The share of Sn replaced by Sb that gives InAuSn (Amm2) a chosen formation energy

The target is a formation energy of -0.20 eV/atom for InAuSn (Amm2), with a tolerance of 0.01 eV/atom. The setting varied is the share of Sn replaced by Sb. Each run uses MACE-MPA-0 in MACE. Runs were possible only at the settings 0, 25, 50 and 75 %.

Run one is at 50 %, with a result of -0.16 eV/atom. The value exceeds the target. A second run at 75 % is needed to find the direction. It yields -0.13 eV/atom.

A straight line through the last two runs reaches the target at about 17 %. The nearest available setting is 25 %. It gives -0.18 eV/atom. A linear estimate from the last two points puts the target near 5 %. We run at 0 %, the closest setting available. The result is -0.20 eV/atom. This value meets the target of -0.20 eV/atom within the tolerance. The search is complete.